### Screening crystals of space group Fm-3m for a chosen formation energy

The question was which of 12 crystals of space group Fm-3m came to a formation energy of -2.180 eV/atom, within 0.090 eV/atom. Candidates were calculated one after the other with PBE in Quantum ESPRESSO. Values of mean nearest-neighbour distance from earlier calculations, one per candidate:

```
candidate	mean nearest-neighbour distance (Å)
K2PtI6	2.997
Sr3In	3.751
KIn2MoF6	2.346
Mg6MnO8	2.029
Cs2AgSbCl6	2.916
K2ReCl6	2.637
K2PtBr6	2.774
Ni3Pd	2.514
In3W	3.045
Sr2CuWS6	2.577
K2PtCl6	2.609
Y2AlBiO6	2.096
```

Previous results for crystals of space group Fm-3m had shown that the formation energy was mostly higher where the mean nearest-neighbour distance was larger. This was used to pick candidates. The search began with K2ReCl6. Result: -1.327 eV/atom. Result too high. Moved to a smaller mean nearest-neighbour distance with KIn2MoF6 (2.346 Å): -2.104 eV/atom. The value fell within the tolerance, so the search ended with this crystal.